Search over biaxial strain in its plane for a chosen ionisation energy of MoTe2 (single layer)

Target: an ionisation energy of 5.024 eV for MoTe2 (single layer), within 0.005 eV. Calculations with r2SCAN in GPAW 26.7.0 search over biaxial strain in its plane. Available settings for runs: -1, -0.5, 0, +0.5 and +1 %, and none in between.

Run one: +1 %, with 5.121 eV. The first run used the extreme setting and gave a value that is too high, so only settings on one side remain. The next is +0.5 %, which gives 5.096 eV.

A linear estimate from the last two runs puts the target near −0.94 %. The closest setting, −1 %, yields 5.024 eV. That is close enough to 5.024 eV, within tolerance, so no further run is made.

Run log, in the order the calculations were made:

```
strain (%)  ionisation energy (eV)
1                            5.121
0.5                          5.096
−1                           5.024
```